Out of 13 crystals that contain lithium, one is sought whose volume per atom equals 29.053 Å³ within 0.600 Å³. The volume per atom is computed candidate by candidate with r2SCAN in the unnamed plane-wave code.

The candidates and their known mean atomic masses are listed below.

```
candidate           mean atomic mass (u)
LiInS2 (Pna2_1)                       46
LiSbSe2 (I4_1/amd)                    72
Li3Al2 (R-3m)                         15
LiY6In (P-6m2)                        82
LiCuB2C2 (P-3m1)                      19
LiCuIBr (P3m1)                        69
KNaLi6Pb2O8 (P1)                      36
LiTaO3 (P2_1/c)                       47
LiAg3 (Cu3Au type)                    83
Li2Al (Cmcm)                          14
Li2TiAl (Heusler)                     22
Li3Au (Fm-3m)                         54
Ca2LiPt (R3m)                         71
```

In crystals that contain lithium, the volume per atom has mostly increased with the mean atomic mass in earlier results. The search relies on this tendency when choosing candidates.

The calculation begins with Li3Al2 and yields 16.191 Å³. Too low a value calls for a higher mean atomic mass. The candidate LiCuIBr, with 69 u, is calculated next and gives 26.734 Å³. A straight line through the last two results puts the target at a mean atomic mass of about 81 u. Of the remaining candidates, LiY6In comes nearest, with 82 u. It gives 29.469 Å³. This crystal is therefore the one sought, and the search ends.